Here the question is which of 10 single layers reaches an electron affinity of 5.148 eV, within 0.060 eV. The candidates are calculated with r2SCAN in GPAW, one at a time. The crystal structures were relaxed beforehand with PBE, a different method from the one used for these values.

The following table shows the band gap of the candidates, as found in earlier calculations.

```
candidate,band gap (eV)
MoSe2,1.530
HfSe2,0.972
As2SeS2,2.292
Sb2S3,0.907
CrI3,1.543
Cu2ReBr6,0.933
TiS2,0.274
HfO2,5.419
SnS2,1.897
HfS2,1.655
```

Since earlier results for single layers show that a larger band gap mostly goes with a smaller electron affinity, we can use the band gap to guide the choice. For the first candidate, CrI3, the electron affinity is 4.638 eV. That is too low, so the next candidate should have a smaller band gap: Sb2S3, at 0.907 eV. It gives 5.144 eV. Since the result lies within the tolerance of the target, this is the crystal we were searching for.